For ZrVSiGe (Pmm2), the goal is a Fermi velocity of 2.970 ×10⁵ m/s within 0.010 ×10⁵ m/s, and PBE calculations in VASP are used to find the biaxial strain in the (001) plane that achieves it. Runs were possible at -2.4, -1.2, 0, +1.2 and +2.4 % and at no other settings, which limits the question to these points.

Starting at +1.2 %, the calculation returns 2.939 ×10⁵ m/s.

The result lies below the target, and with only one run the direction is unknown, so a second run follows at -1.2 %, giving 2.792 ×10⁵ m/s.

Reversing direction after the last step moved away from the target, a run at +2.4 % gives 2.968 ×10⁵ m/s.

That is close enough to the target of 2.970 ×10⁵ m/s, and the search is complete after three runs.